Using PET-MAD-S 1.6 in UPET 0.3.1, we calculate the volume per atom of Ge2SnTe2Se (P-3m1) at several settings of the biaxial strain in the (11-20) plane, looking for the one that gives 27.69 Å³ within 0.05 Å³. Runs are available at 0, +1, +2 and +3 % and at no other settings.

A first calculation at +1 % yields 27.34 Å³. The value so far is too low. We know that stretching a crystal usually gives it more volume, so the next setting to try is +3 %. It gives 28.07 Å³. The straight line through our last two points crosses the target near +2.0 %. Running at +2 %, the closest setting, gives 27.70 Å³. We are now close enough to the target of 27.69 Å³, and the search is complete after three runs.

To close this part, the following table gathers all the runs in the order they were carried out.

| strain (%) | volume per atom (Å³) |
|---|---|
| 1 | 27.34 |
| 3 | 28.07 |
| 2 | 27.70 |